Matching a required Young's modulus within crystals that contain vanadium

I am looking for a crystal among 10 crystals that contain vanadium whose Young's modulus is 263.2 GPa, give or take 10.0 GPa. Each candidate is calculated separately with PBEsol in VASP. From earlier calculations I already have the volume per atom of every candidate. They are listed here.

| candidate | volume per atom (Å³) |
|---|---|
| Zr2VB6 (R-3m) | 9.368 |
| VAlC2 (R-3m) | 9.060 |
| V3CN2 (Amm2) | 9.233 |
| VCu3SeS3 (R3m) | 19.328 |
| HfVCN (P4/mmm) | 10.437 |
| VH2 (fluorite) | 6.021 |
| VWN (R3m) | 11.131 |
| Ca3VSe4 (Pm-3m) | 23.372 |
| VAu2 (Immm) | 15.889 |
| Y2VPO8 (I-4m2) | 12.540 |

Earlier results for crystals that contain vanadium show that those with a larger volume per atom mostly have a lower Young's modulus. This relation guides the choice among the candidates.

The first candidate is V3CN2, with a Young's modulus of 401.8 GPa.

Since the result is above the target, I picked a crystal with a larger volume per atom: Y2VPO8, at 12.540 Å³. It gives 148.6 GPa.

From the last two runs, a straight line reaches the target at a volume per atom of about 11.043 Å³. I took VWN (11.131 Å³), the nearest one left, and got 267.9 GPa.

That is within tolerance of the target, so this is the crystal the search was for.